One of 13 sheets that contain tin is wanted whose electron affinity is 3.355 eV within 0.050 eV. The electron affinity comes from HSE06@PBE runs in GPAW, one crystal per run. The calculations use structures relaxed previously with rev-vdW-DF2.

Earlier calculations give the following band gaps for the candidates.

| candidate | form | band gap (eV) |
|---|---|---|
| GeSnSb4Te8 | single layer | 0.87 |
| SnSb2Te4 | turned 180°, Te over Te | 0.78 |
| GeSnBi4Te8 | single layer | 1.04 |
| HfSnO3 | 2 layers | 3.45 |
| Sn2PbO3 | 2 layers | 2.12 |
| SnPbBr4 | single layer | 3.06 |
| SnO | 3 layers | 2.63 |
| GeSnSe2 | 4 layers | 1.01 |
| Sn2BiSb3Te8 | single layer | 0.86 |
| Sn2TeSe | 2 layers | 1.04 |
| CdSnCl4 | 2 layers | 3.85 |
| SnBiSbTe4 | 2 layers | 0.67 |
| Ge6Sn2Se5S3 | single layer | 1.52 |

In earlier results for sheets that contain tin, band gaps and electron affinities mostly move in opposite directions: a larger band gap, a smaller electron affinity. The selection follows this trend.

First run: SnBiSbTe4, giving 4.187 eV. Since that is too high, Sn2PbO3, with a larger band gap of 2.12 eV, is next. Result: 2.868 eV. A straight line through the last two results gives a target band gap of about 1.58 eV. Ge6Sn2Se5S3, at 1.52 eV, is the closest one left and yields 3.399 eV. This is the crystal that was looked for. Total: three runs.